For GaP (wurtzite), we search for the biaxial strain in the (0001) plane that brings the effective electron mass to 0.164 mₑ, accepting any result within 0.001 mₑ. All runs use LDA in SIESTA. Runs are available at -1.5, -0.75, 0, +0.75 and +1.5 % and at no other settings.

We begin at 0 % and obtain 0.170 mₑ.

The value lies above the target. One point does not show the direction of change, so we try -0.75 % next and get 0.290 mₑ.

The direction was wrong. A run at +0.75 %, on the other side, yields 0.164 mₑ.

That is within the tolerance, and the search stops here, after three runs in total.

All runs discussed so far are collected in the following table, in the order they were carried out.

```
strain (%)  electron mass (mₑ)
0                        0.170
-0.75                    0.290
0.75                     0.164
```